**Finding the pressure that gives In5Cl9 (R-3c) the wanted minimum direct gap**

The question here is what pressure brings the minimum direct gap of In5Cl9 (R-3c) to 2.49 eV, to within 0.03 eV. Calculations with PBEsol in VASP answer it. The settings we could run are 0, 1.5, 3 and 6 GPa. Nothing in between was computed.

Run 1 at 0 GPa comes out at 2.62 eV. The value from the first run is too high, and that run used the end setting of the range. So the only settings worth trying are on the opposite side. With 3 GPa the result is 2.32 eV. A linear estimate gives about 1.3 GPa. The closest available setting is 1.5 GPa, with 2.51 eV. That meets the target of 2.49 eV within the tolerance. The search is finished.